**Screening crystals that contain silver for a chosen value of shear modulus**

Among 10 crystals that contain silver, we look for one whose shear modulus is 28 GPa, allowing 2 GPa. Each candidate's shear modulus is calculated in turn using MACE-MPA-0 in MACE 0.3.16.

For reference, the table lists the volume per atom of each candidate, taken from earlier calculations.

```
candidate,structure,volume per atom (Å³)
LiTa2AgO6,R3,11.914
Y4CdAgHg2,R-3m,25.578
Al6Cu5Ag,Pmmm,13.965
Ag2AuSn,Pm,19.529
Co2AgIr,Pmm2,13.885
AlCo2Ag,P-6m2,13.375
AgAu3Bi4O8,Imm2,18.562
Al5NiAg2,Pmm2,15.574
Fe5Ni4AgPt2,Pmm2,12.858
Li3Ag3AsP,P3m1,17.212
```

Within crystals that contain silver, those with a larger volume per atom have in earlier results mostly shown a lower shear modulus, so the volume per atom serves as a guide when choosing among the candidates. The first candidate is Fe5Ni4AgPt2, whose shear modulus comes out at 78 GPa. The value is too high. A larger volume per atom should help, so we take Ag2AuSn, whose volume per atom is 19.529 Å³, and obtain 15 GPa. Drawing a straight line through the last two results, we expect the target near a volume per atom of 18.152 Å³. The closest remaining candidate is AgAu3Bi4O8 (18.562 Å³), which yields 16 GPa. That is too low, so the next candidate should have a smaller volume per atom: Li3Ag3AsP, with 17.212 Å³, which gives 18 GPa. The result is too low, so we pick Al5NiAg2, which has a smaller volume per atom of 15.574 Å³. Its calculation gives 28 GPa. This is the crystal we were looking for, so the search ends here after five runs.